The aim was to identify, among 11 crystals that contain zirconium, a crystal whose band gap is 3.122 eV to within 0.100 eV, with each candidate calculated in turn by PBEsol in VASP. The mean nearest-neighbour distance of each candidate is known from earlier calculations and is listed in the following table.

| candidate | mean nearest-neighbour distance (Å) |
|---|---|
| CaZrO3 (Cmcm) | 2.15 |
| Zr2Ta3NbN3 (Cm) | 2.16 |
| Zr2Si3Ge (C2) | 2.66 |
| SrZr3Pb2O9 (Amm2) | 2.11 |
| MgZr (R-3m) | 3.03 |
| ZrMo5N6 (C2/m) | 2.15 |
| ZrHf2CN2 (Imm2) | 2.25 |
| Li2ZrO3 (C2/c) | 2.08 |
| Mg2ZrTiO6 (P4mm) | 1.92 |
| BaZrAl2O6 (Imm2) | 1.99 |
| SrZr2PbO6 (Cmmm) | 2.19 |

For crystals that contain zirconium, earlier results indicate that the band gap is mostly smaller where the mean nearest-neighbour distance is larger. We use this to guide the choice. We began with Li2ZrO3, whose band gap comes out as 3.860 eV. With the result above the target, we turned to SrZr2PbO6, whose mean nearest-neighbour distance of 2.19 Å is larger, and found 2.958 eV. A linear estimate from the last two results places the target near a mean nearest-neighbour distance of 2.17 Å. The closest remaining candidate is Zr2Ta3NbN3, with 2.16 Å. It gives 0.000 eV. For Zr2Ta3NbN3, the result moved away from the target rather than toward it, indicating that more than the mean nearest-neighbour distance is at play. Since the result falls short of the target, we moved to a smaller mean nearest-neighbour distance and calculated SrZr3Pb2O9 (2.11 Å), obtaining 3.127 eV. This crystal is therefore the one that was looked for, and the search ends after four runs.